**Search over share of Fe replaced by Au for the wanted distance to the site's neighbours of Fe5Co2Ni2Pt (P4mm)**

The question for Fe5Co2Ni2Pt (P4mm) is at which share of Fe replaced by Au its distance to the site's neighbours reaches 2.5381 Å, within 0.0100 Å. We are answering it with SevenNet-0 calculations in SevenNet 0.13.0. We can carry out the calculations at 0, 5, 10 and 20 %, and at no other settings.

Starting from 5 %, we get 2.6201 Å. Too high so far. To see which way the value moves, we ran a second point at 20 % and got 2.7353 Å.

Wrong direction. Switching to the other side, at 0 %, we get 2.5348 Å. That result falls inside the tolerance, which completes the search.